A search over the share of Mo replaced by W for a chosen work function of MoTe2 (single layer)

At which share of Mo replaced by W does the work function of MoTe2 (single layer) reach 4.531 eV, within 0.005 eV? We answer this with a series of PBE calculations in GPAW 26.7.0. Because the runs could be performed only at 0, 25, 50, 75 and 100 %, the search for the wanted value is restricted to these settings.

The first run, at 0 %, gives 4.547 eV. With the first run at a limit of the range and its value too high, the search could move in one direction only. It turned next to 50 %, and the result was 4.510 eV.

Drawing a straight line through the last two results places the target near 22 %. The run at 25 %, the nearest possible setting, gives 4.532 eV. This meets the target of 4.531 eV within the tolerance, and the search stops.